At which biaxial strain in the (11-20) plane does the mean nearest-neighbour distance of CaMgO2 (R-3m) come to 2.1655 Å, within 0.0030 Å? The search answers this with PBEsol calculations in VASP. Calculations are available only at -2, -1, 0, +1 and +2 %.

The starting point is +2 %. There the value is 2.2245 Å. A result that is too high calls for a change of setting. The change is chosen because stretching a crystal usually moves its atoms apart. 0 % is taken next. It yields 2.2191 Å.

The direction is right, the step too short. The next setting is −1 %. It yields 2.1927 Å. A straight line through the last two runs reaches the target at about −2.0 %. The nearest available setting is −2 %. It gives 2.1668 Å. The target of 2.1655 Å is reached within the tolerance. The search ends after four runs.

All runs are collected in the following table. They appear in the order in which they were carried out.

| strain (%) | mean nearest-neighbour distance (Å) |
|---|---|
| 2 | 2.2245 |
| 0 | 2.2191 |
| −1 | 2.1927 |
| −2 | 2.1668 |